Goal: find which of 10 crystals that contain indium has a minimum direct gap of 1.31 eV, within 0.08 eV. We calculate the minimum direct gap one candidate at a time with WC in Quantum ESPRESSO. Before these calculations, all structures had been relaxed with PBEsol. Here is the mean atomic mass for every candidate, known before the search:

| candidate | structure | mean atomic mass (u) |
|---|---|---|
| Al3InAs4 | Cm | 61.9 |
| LiInO2 | I4_1/amd | 38.4 |
| GaInCu2O4 | P-3m1 | 47.0 |
| MgZnIn4O8 | F-43m | 48.4 |
| GaInCdO4 | R3m | 51.6 |
| ScAlIn2O6 | R-3 | 39.8 |
| InAlSb2 | R3m | 96.3 |
| Ba2YInSe5 | Cmc2_1 | 97.0 |
| Sc3In2N5 | C2/m | 43.5 |
| GaIn4N5 | R-3m | 59.9 |

Earlier results for crystals that contain indium show that those with a higher mean atomic mass mostly have a smaller minimum direct gap, which helps pick the next candidate. Starting with Sc3In2N5: 1.60 eV. Too high, so we chose GaInCdO4, with a higher mean atomic mass of 51.6 u. It gives 0.61 eV. The linear estimate points to a mean atomic mass of about 45.9 u. Closest among the rest is GaInCu2O4, with 47.0 u. Result: 0.98 eV. Wrapping up the search here. None of the candidates we haven't tried has a mean atomic mass between 43.5 u and 47.0 u, which is where the results so far and the guiding rule say the wanted crystal should be. Sc3In2N5 came closest with 1.60 eV.